# Finding the share of Si replaced by Ti at which SiO2 (P3_221) reaches a target volume per atom

Which share of Si replaced by Ti gives SiO2 (P3_221) a volume per atom of 14.74 Å³, within 0.30 Å³? Runs with PBEsol in VASP are carried out until this is settled. Runs are available at 0, 33.3, 66.7 and 100 % and at no other settings.

Starting at 66.7 %, the value comes out as 17.65 Å³.

This lies above the target. A second run at 0 % is needed to establish the direction, and it gives 12.90 Å³.

According to a straight line through the last two points, the target lies at roughly 26 %. At 33.3 %, the nearest available setting, the value is 14.75 Å³.

The result falls within the tolerance, and the search stops after three runs.